The task is to find, among 11 crystals of three elements, one with a density of 5.149 g/cm³, to within 0.100 g/cm³. Each candidate needs its own MACE-MPA-0+D3(BJ) calculation in MACE.

For each candidate you already know the mean atomic mass, as listed here.

| candidate | structure | mean atomic mass (u) |
|---|---|---|
| ZrHf3O8 | Amm2 | 62.9 |
| Sr3SnO | Pm-3m | 79.5 |
| In4PN3 | P6_3mc | 66.5 |
| KBiO3 | R-3c | 59.2 |
| CdAl2O4 | spinel | 32.9 |
| YGa4N5 | Immm | 43.8 |
| Y3NbO7 | Cmcm | 42.9 |
| SnCO4 | I-4 | 32.5 |
| AlIn3O4 | Amm2 | 54.4 |
| Sc2GaN3 | P-3m1 | 33.6 |
| CdPbO2 | P4mm | 87.9 |

For crystals of three elements, previous calculations show that mean atomic mass and density mostly rise together. A higher mean atomic mass thus points to a higher density, and we choose accordingly.

1. First you compute AlIn3O4 and get 5.308 g/cm³.
2. Too high, so you choose YGa4N5, whose mean atomic mass is lower at 43.8 u. The calculation gives 6.842 g/cm³.
3. YGa4N5 goes against the rule of thumb and takes the value further from the target. Clearly the mean atomic mass alone does not decide, and you carry on. Since the value exceeds the target, CdAl2O4 comes next, with a lower mean atomic mass of 32.9 u. It gives 5.168 g/cm³.

The value is close enough to 5.149 g/cm³, so this crystal is the answer.